Question: at which strain along [010] under uniaxial stress does the mean nearest-neighbour distance of Al2In2P3N (Pmm2) reach 2.195 Å, within 0.001 Å? I answer it with HSE06 calculations in the unnamed code. The settings available to me are -3, -1.5, 0, +1.5 and +3 %, and no others.

At 0 % the first run gives 2.208 Å.
The last result is too high, and stretching a crystal usually moves its atoms apart. I therefore chose -1.5 % as the next setting. Result: 2.202 Å.
From a straight line through the last two runs the target should lie at about -3.2 %. At -3 %, the closest I can use, I get 2.195 Å.
That is inside the tolerance, and I need no further runs.